At which pressure does the volume per atom of CuI (zinc blende) come to 27.8 Å³, within 0.2 Å³? This is determined from r2SCAN calculations carried out in the unnamed code. Calculations can be carried out only at -1, 0, 3, 7, 15, 30, 75 and 100 GPa.

The first run, at 0 GPa, gives 27.3 Å³.

The current value is too low. It is known that pressure lowers the volume per atom. The search therefore moves to −1 GPa, which yields 27.9 Å³.

The target, 27.8 Å³, is thus reached within the tolerance after two runs.

If the runs are interpolated, exactly 27.8 Å³ is reached at roughly −0.83 GPa.